**A target maximum zone-centre phonon frequency without LO shift among crystals of three elements**

Which of 12 crystals of three elements has a maximum zone-centre phonon frequency without LO shift of 680.53 cm⁻¹, within 20.00 cm⁻¹? We answer this one candidate at a time. Each calculation uses SevenNet-l3i5 in SevenNet 0.13.0.

From earlier calculations we have the following mean nearest-neighbour distances.

```
candidate,structure,mean nearest-neighbour distance (Å)
TiCrN2,Pmm2,2.06
Mo4P2C,P-62m,2.23
Mg4Sb2O,I4/mmm,2.39
In8AuSb,C222,2.92
GeTeO4,Cmmm,1.98
CrMoO6,P4mm,1.73
Ti3MoSi4,Pm,2.48
Sr2CaF6,Immm,2.44
Zr2NbO6,Immm,2.20
Nb4Ni3P8,P-4m2,2.35
In4AsP3,P-4m2,2.60
LiBSe2,P3m1,2.15
```

Among crystals of three elements, a larger mean nearest-neighbour distance mostly goes with a lower maximum zone-centre phonon frequency without LO shift. Earlier results show this. We use it to pick the next candidate. First candidate: Nb4Ni3P8, with a maximum zone-centre phonon frequency without LO shift of 432.04 cm⁻¹. Too low. The next candidate needs a smaller mean nearest-neighbour distance. We take TiCrN2, at 2.06 Å. The result is 668.93 cm⁻¹. This crystal is the one we were looking for. The search ends.